We search 9 crystals that contain titanium for a transverse speed of sound of 2.90 km/s within 0.04 km/s, running PET-OMat-S in UPET on one candidate after another. The following table gives the mean atomic mass of every candidate.

| candidate | mean atomic mass (u) |
|---|---|
| Ti2NbMoSi4 (Pmm2) | 49.62 |
| TiAl4Co6Mo (I4/mmm) | 50.45 |
| TiCo2W (P4/mmm) | 87.39 |
| TiCo4W (F-43m) | 77.91 |
| TiTaNb2N4 (P4/mmm) | 58.83 |
| TiTaAlW (P4mm) | 109.91 |
| TiCr2Ga5 (I4/mmm) | 62.56 |
| TiTaC (P3m1) | 80.28 |
| TiNbAl6 (C2/m) | 37.83 |

For crystals that contain titanium, earlier results link a higher mean atomic mass to a lower transverse speed of sound in most cases, and the search follows this trend.

First, TiTaNb2N4 yields 3.26 km/s.

To bring the value down, we pick a crystal with a higher mean atomic mass, TiCo4W at 77.91 u. It gives 3.35 km/s.

The result for TiCo4W moves away from the target, against the rule of thumb, so mean atomic mass is not the only factor. The search continues. To bring the value down, we pick a crystal with a higher mean atomic mass, TiCo2W at 87.39 u. It gives 2.25 km/s.

A linear estimate places the target at about 81.79 u in mean atomic mass, so we run TiTaC, whose mean atomic mass of 80.28 u is nearest. The result is 2.91 km/s.

That value meets the target, which identifies this crystal and ends the search.